Calculations with r2SCAN+D4 in the unnamed code locate the share of S replaced by O that brings the formation energy of Zn2AlAgS4 (I-42m) to -1.36 eV/atom, within 0.04 eV/atom. The runs are restricted to 0, 25, 50, 75 and 100 %.

Initially, at 100 %, the value is -1.85 eV/atom.

A value below the target at the outermost setting leaves settings on one side only. The next, 75 %, yields -1.60 eV/atom.

A linear estimate places the target at about 51 %. The run at the nearest setting, 50 %, yields -1.36 eV/atom.

As this lies within the tolerance, no further runs are needed. The search took three runs.